# The mean nearest-neighbour distance of crystals of space group I4/mmm: locating a match

The task: find, among 10 crystals of space group I4/mmm, a crystal whose mean nearest-neighbour distance equals 2.1817 Å to within 0.0200 Å. r2SCAN calculations in VASP handle one candidate at a time.

We start from the known mean atomic mass of all candidates:

| candidate | mean atomic mass (u) |
|---|---|
| Ba4ZnCu2HgO8 | 66.9 |
| Nb3Pt4 | 151.3 |
| ZnSn4S5 | 70.1 |
| ScAl2InAs4 | 64.2 |
| SnPb2Se3 | 128.3 |
| Ba2GaFeO4F2 | 50.2 |
| BaZn2As2 | 83.6 |
| LaRu2As2 | 98.2 |
| HfMo3N4 | 65.3 |
| GaIn2N3 | 56.9 |

For crystals of space group I4/mmm, earlier results link a higher mean atomic mass mostly to a larger mean nearest-neighbour distance. We pick candidates with this in mind.

We start with ZnSn4S5, which gives 2.4878 Å.

Since the value is too high, we choose Ba2GaFeO4F2, with a lower mean atomic mass of 50.2 u, and obtain 2.1588 Å.

A linear estimate from the last two results suggests a mean atomic mass of roughly 51.6 u. The closest remaining candidate is GaIn2N3 (56.9 u), which yields 2.1752 Å.

With this the target 2.1817 Å is reached, and this crystal is our answer. The search uses three runs.